Among 12 crystals of space group Pmm2, one is sought whose bulk modulus lies within 6.00 GPa of 38.01 GPa. The bulk modulus is obtained candidate by candidate from MACE-MPA-0 calculations in MACE 0.3.16.

Earlier calculations give the volume per atom of every candidate, as set out in the following table.

| candidate | volume per atom (Å³) |
|---|---|
| MnCd3Se4 | 29.2 |
| YSc6InN8 | 12.1 |
| Hf2TiNbSi8 | 15.4 |
| In3Cu3Sb2 | 22.9 |
| Fe3CoNi4Pd4 | 12.9 |
| Co2Ni6Pd3Pt | 12.6 |
| HfTiNb2N4 | 10.7 |
| NaLiTa2O6 | 12.7 |
| TaCo5CuRu | 12.2 |
| Zn3Ni3Pb2 | 17.3 |
| NaLaTi2O6 | 12.0 |
| TaAl3Co6Ni2 | 12.0 |

The choice is guided by earlier results for crystals of space group Pmm2, in which a larger volume per atom is mostly accompanied by a lower bulk modulus.

The first candidate is YSc6InN8, with a bulk modulus of 178.75 GPa. With the result above the target, In3Cu3Sb2 follows, having a volume per atom of 22.9 Å³, which is larger. Its result is 48.58 GPa. The result exceeds the target. The next candidate is therefore MnCd3Se4, whose volume per atom is larger at 29.2 Å³, and it yields 41.55 GPa. With the target of 38.01 GPa met within the tolerance, the search ends here, after three runs, with this crystal.